Finding the share of Sr replaced by Pb that gives SrO (rock salt) a target volume per atom

Calculations with SCAN in VASP are used to find at which share of Sr replaced by Pb the volume per atom of SrO (rock salt) comes to 17.17 Å³, within 0.02 Å³. The available settings are 0, 25, 50, 75 and 100 %. No other settings can be run.

The first run, at 100 %, gives 17.66 Å³. The first run used a setting at one end of the range. Its result was too high. Only settings on one side remain, so the next run uses 50 %. It gives 17.36 Å³. A straight line through the last two runs reaches the target at about 18 %. The nearest available setting is 25 %. It gives 17.25 Å³. Drawing a straight line through the last two results gives about 7 %. At 0 %, the nearest setting, the result is 17.18 Å³. This is within the tolerance, so the search ends.